# Search over strain along [100] under uniaxial stress for a wanted density of YScIn2N4 (Pmm2)

Calculations with PET-OMat-S in UPET determine the strain along [100] under uniaxial stress that brings the density of YScIn2N4 (Pmm2) to 6.62 g/cm³ within 0.01 g/cm³. Runs are possible only at -0.8, 0, +0.8 and +1.6 %.

At 0 % the value is 6.65 g/cm³. Current value: too high. Because stretching a crystal usually lowers its density, the search moves to +1.6 % and obtains 6.59 g/cm³. The last two runs, joined by a straight line, put the target near +0.80 %. At +0.8 %, the closest setting available: 6.62 g/cm³. That matches 6.62 g/cm³ within tolerance, and the search stops here, after three runs.

Each run above, listed in sequence:

```
strain (%),density (g/cm³)
0,6.65
1.6,6.59
0.8,6.62
```